## Finding a target effective electron mass among crystals that contain gadolinium

We looked for a crystal among 10 crystals that contain gadolinium whose effective electron mass is 2.31 mₑ, within 0.08 mₑ, calculating one candidate at a time using r2SCAN in the unnamed code.

Previous calculations already provide the band gap for all candidates. They are collected in the table.

| candidate | band gap (eV) |
|---|---|
| Gd2O3 (Ia-3) | 3.8 |
| Gd2Ti2O7 (Fd-3m) | 3.2 |
| Gd3GaO6 (Cm) | 3.0 |
| GdYSc2O6 (Pmn2_1) | 4.6 |
| GdGa3O6 (C2/m) | 3.1 |
| GdGaO3 (C2/m) | 3.6 |
| GdY3Ga4O12 (Pm) | 4.8 |
| Gd3YSc4O12 (Pm) | 4.5 |
| GdGa3O6 (R3) | 3.5 |
| Gd3GaO6 (R3) | 4.3 |

Among crystals that contain gadolinium, a larger band gap has mostly gone with a larger effective electron mass in earlier results, and the search uses this.

The search begins with GdGa3O6 (C2/m), which gives 0.32 mₑ. Too low, so we looked for a larger band gap. The choice is GdYSc2O6, whose band gap is 4.6 eV, and the result is 2.68 mₑ. Drawing a straight line through the two most recent results gives a band gap of roughly 4.4 eV. Among those left, Gd3YSc4O12 (4.5 eV) is nearest, and its result is 2.36 mₑ. That matches the target of 2.31 mₑ, and the search ends with this crystal.